# Net spin moment per atom target across crystals of space group P3m1

This search looks for a crystal among 10 crystals of space group P3m1 whose net spin moment per atom comes to 2.05 μB, to within 0.06 μB. Each is calculated in turn with r2SCAN in VASP.

Volume per atom of the candidates, from earlier calculations:

```
candidate,volume per atom (Å³)
Co7Ir3,12.143
MnZnS2,20.895
ZrHfCrN3,10.828
V2CoNi2Si4,13.333
Mn5HgSe2S4,24.144
TiSnPbC,21.192
Hf3Cr3C4,12.914
CoPtMo2,14.557
FeNiPt2,13.633
Mn4Hg2TeSe5,27.952
```

Earlier results for crystals of space group P3m1 show that a larger volume per atom mostly comes with a larger net spin moment per atom. This guides the choice of candidate.

1. First candidate: MnZnS2. Net spin moment per atom: 1.25 μB.
2. The result is below target, so Mn5HgSe2S4, with a larger volume per atom of 24.144 Å³, is next. It gives 2.08 μB.

Target met. This crystal ends the search after two runs.